For GeSnO2 (P4/nmm), a strain normal to the plane of -1.07 % is targeted, with a tolerance of 0.10 %. The biaxial strain in the (001) plane is varied, and each setting is calculated with rVV10 in the unnamed code. Runs could be carried out at -1.5, -0.75, +0.75 and +1.5 % and at no other setting.

The initial setting is -1.5 %. It gives 1.15 %. The value obtained so far was too high. It is known that a crystal that is stretched in a plane usually gets thinner across it. The next run therefore used -0.75 %, on the side this points to. It gave 0.56 %.

Drawing a straight line through the last two points places the target near +1.32 %. At +1.5 %, the nearest setting, the result is -1.09 %. The result meets the target of -1.07 % within the tolerance. No further run is needed, and the search ends after three runs.